The search here runs through 11 crystals of space group P1 that contain sulfur, looking for a band gap of 1.0 eV within 0.1 eV. Each candidate is calculated in turn with PBE+D3(BJ), using GPAW. As a starting point, here is the mean nearest-neighbour distance of each candidate from earlier calculations.

| candidate | mean nearest-neighbour distance (Å) |
|---|---|
| NbWMoS6 | 2.41 |
| TaNbW2S8 | 2.42 |
| Se2S7 | 2.12 |
| ZnCdAsPS6 | 2.21 |
| SnSeS | 2.62 |
| ZrSn3Se3S5 | 2.58 |
| Si2Se3S | 2.23 |
| SeS | 2.21 |
| Se5S4 | 2.26 |
| Se8S | 2.38 |
| Mo3Se2S4 | 2.43 |

Guided by earlier results for crystals of space group P1 that contain sulfur, the search relies on the finding that those with a larger mean nearest-neighbour distance mostly show a smaller band gap. The search starts with Se2S7, which gives 1.4 eV. Since the value is above the target, Si2Se3S follows, its mean nearest-neighbour distance of 2.23 Å being larger. It returns 1.7 eV. The result for Si2Se3S moved away from the target, against the rule of thumb, so mean nearest-neighbour distance is not all that counts. The search goes on. Since the value is above the target, TaNbW2S8 follows, its mean nearest-neighbour distance of 2.42 Å being larger. It returns 0.0 eV. The last two points suggest, along a straight line, a mean nearest-neighbour distance near 2.31 Å. Among those left, Se5S4 is closest at 2.26 Å, and its result is 1.0 eV. This crystal fits, and the search ends here.